### Candidates for a target electron affinity among films that contain arsenic

Candidates: 12 films that contain arsenic. The electron affinity of each is calculated in turn with PBE in Quantum ESPRESSO 7.5 until one reaches 4.332 eV within 0.020 eV. Candidate band gaps from earlier calculations are tabulated below.

```
candidate           crystal structure                    film  band gap (eV)
Al3In2Sb4As(11-20)                R3m                   8.9 Å          0.872
GaIn2As3(11-20)                  P3m1                   4.3 Å          1.500
Ga2BiAs(11-20)                   P3m1                   6.5 Å          0.286
Al4GaSb2As3(11-20)                R3m                   8.4 Å          0.900
CdAs(001)                        Pbca                  12.2 Å          0.362
GaIn4Sb3As2(11-20)                R3m                   4.5 Å          1.214
Ga3As2N(100)                     Imm2                   3.8 Å          1.885
AlIn4As4P(11-20)                  R3m                   4.3 Å          1.693
Ga3SbAs2(11-20)                  P3m1                   8.4 Å          0.859
Al2GaAsP2(11-20)                 P3m1                   3.9 Å          2.035
Si15As2N18(0001)                    –  7 Å, As at the surface          1.157
Ga2InAsP2(100)                   Imm2                   4.0 Å          1.778
```

Within films that contain arsenic, earlier results link a larger band gap to a smaller electron affinity in most cases. The selection relies on this.

Starting with Ga3As2N(100), the calculated electron affinity is 3.557 eV.

The last value is too low. Moving to a smaller band gap, the next candidate is Ga2BiAs(11-20), with 0.286 eV. It gives 4.345 eV.

The target of 4.332 eV is met by this crystal, and the search stops here.